A target maximum zone-centre phonon frequency without LO shift among crystals that contain copper

To find which of 11 crystals that contain copper reaches a maximum zone-centre phonon frequency without LO shift of 376.9 cm⁻¹ within 20.0 cm⁻¹, the candidates are calculated one by one with SevenNet-l3i5 in SevenNet 0.13.0.

Already known for all candidates, the mean atomic mass is collected in the table below.

```
candidate,mean atomic mass (u)
CuGeO2 (Cmc2_1),42.0
CoCu2 (I4/mmm),62.0
CaZrCu2Sn2 (R3m),82.6
Cu3N (ReO3 type),51.2
CuBiCl4 (Cmmm),69.1
AlGaCu2O4 (P-3m1),36.0
SrHfCu10 (P6/mmm),75.1
Cu6PdRuN2 (P4/mmm),61.7
HfTiGaCuO6 (R3),45.6
Ni2CuSn3 (R-3c),89.5
GaCuAgPt (Pmmm),109.1
```

Among crystals that contain copper, a higher mean atomic mass has mostly gone with a lower maximum zone-centre phonon frequency without LO shift in earlier results, and the choice of candidates follows this.

A first calculation for CaZrCu2Sn2 yields 206.5 cm⁻¹. The result is too low, so the next candidate should have a lower mean atomic mass: CoCu2, at 62.0 u, which gives 307.9 cm⁻¹. Linear estimation from the last two results gives a mean atomic mass of about 48.0 u. Of the remaining crystals, HfTiGaCuO6, at 45.6 u, lies nearest, and it yields 642.0 cm⁻¹. A straight line through the last two results puts the target at a mean atomic mass of about 58.6 u. Of the candidates left, Cu6PdRuN2 comes nearest at 61.7 u, and it gives 631.2 cm⁻¹. Taken together, the four runs narrow the expected mean atomic mass of the wanted crystal to the range between 61.7 u and 62.0 u, with 376.9 cm⁻¹ as the aim. None of the candidates not yet tried lies in that range, so the search stops here. The closest value obtained was 307.9 cm⁻¹, for CoCu2.